The volume per atom of SiGe2C (P-4m2) should reach 17.359 Å³ within 0.050 Å³. The biaxial strain in the (001) plane is varied to find the point. Method: PBE, program: VASP. Calculations can be done for -2, -1, 0, +1 and +2 % and for no other settings.

The first run is at +2 %. It gives 17.465 Å³. Stretching a crystal usually gives it more volume. The value so far is too high. So +1 % is tried next. It gives 17.240 Å³. The target 17.359 Å³ lies between the results for +1 % and +2 %. These two are neighbours among the available settings. Both results are outside the tolerance. The closest is +2 %, at 17.465 Å³. Linear interpolation puts the target at about +1.5 %.